Finding the pressure that gives MgGeO3 (R-3) its wanted lattice parameter c

We ask at which pressure the lattice parameter c of MgGeO3 (R-3) reaches 13.60 Å, within 0.02 Å, and answer this with calculations using PBEsol in VASP. We restrict the runs to 0, 1.5, 3 and 6 GPa, and no intermediate settings are computed.

We begin at 0 GPa and obtain 13.76 Å. The value so far is too high. Since pressure usually shortens the lattice parameters, the search moves to 3 GPa, which gives 13.66 Å. From the last two runs, a linear estimate gives about 4.8 GPa. The nearest setting we can use is 6 GPa, which yields 13.57 Å. Neither 3 GPa nor 6 GPa brings the result within the tolerance, although the target of 13.60 Å lies between their values. The search therefore reports 6 GPa as the closest, with 13.57 Å, and estimates from a straight line between the two that the target lies at about 5.0 GPa.